Among 10 crystals of three elements, one with a minimum direct gap of 1.4 eV, within 0.1 eV, is wanted. Calculations with PBE+rVV10L in VASP treat one candidate at a time.

The following table gives the mean nearest-neighbour distance of the candidates. The values come from earlier calculations.

```
candidate         structure  mean nearest-neighbour distance (Å)
PbTiO3     cubic perovskite                                 2.14
LiTaO3                 R-3c                                 1.98
Ga3InTe4               P3m1                                 2.64
NaInSe2                R-3m                                 2.85
SrZn2P2               P-3m1                                 2.58
HfPbO3                 P4mm                                 2.15
SrZn2As2              P-3m1                                 2.67
Zn2TeSe                P3m1                                 2.52
SrZn2N2               P-3m1                                 2.25
Y2AlN3                P-3m1                                 2.30
```

Among crystals of three elements, a larger mean nearest-neighbour distance has in earlier results mostly gone together with a smaller minimum direct gap. The search draws on this tendency.

For NaInSe2, the first candidate, the calculation yields 1.2 eV. Too low a result points to a crystal with a smaller mean nearest-neighbour distance. The choice is Ga3InTe4, with 2.64 Å. It yields 0.3 eV. With Ga3InTe4, the search moves away from the target. The mean nearest-neighbour distance clearly does not account for everything. We proceed nonetheless. Since the value is too low, the next candidate should have a smaller mean nearest-neighbour distance. For Y2AlN3 (2.30 Å), the result is 1.5 eV. This value is close enough to the target of 1.4 eV. The search among the crystals ends here.